For ZrO2 (P4_2/nmc), the strain along [110] under uniaxial stress was sought at which the minimum direct gap equals 3.876 eV, within 0.010 eV. The answer was obtained from LDA calculations in FLEUR. Structural relaxation had been carried out beforehand with PBEsol. Calculations are restricted to the settings 0, +1, +2 and +3 %, and no others can be run.

The search was started at 0 %, where 4.062 eV was obtained. Since the first run already used an extreme setting and its value came out too high, the search could only continue in one direction. The next run was made at +1 %, which gave 3.977 eV.

A linear estimate from the last two runs puts the target at about +2.2 %, so the nearest setting available, +2 %, was used next. It gave 3.882 eV. This agrees with the target of 3.876 eV within the tolerance. In total, three runs were made.